Our aim is to tune the pressure until the density of H4SeC7 (Pbca) equals 2.307 g/cm³ within 0.020 g/cm³, with every step computed using r2SCAN+D3(BJ) in the unnamed plane-wave code. The settings available for the runs are limited to 0, 1, 2 and 4 GPa.

At 0 GPa, the initial run gives a value of 2.045 g/cm³.

The result up to this point is too low. It is known that pressure raises the density, so the setting has to be shifted accordingly, and with 2 GPa the calculation gives 2.301 g/cm³. Since this is within the tolerance, no further runs are needed, and the search ends after two runs.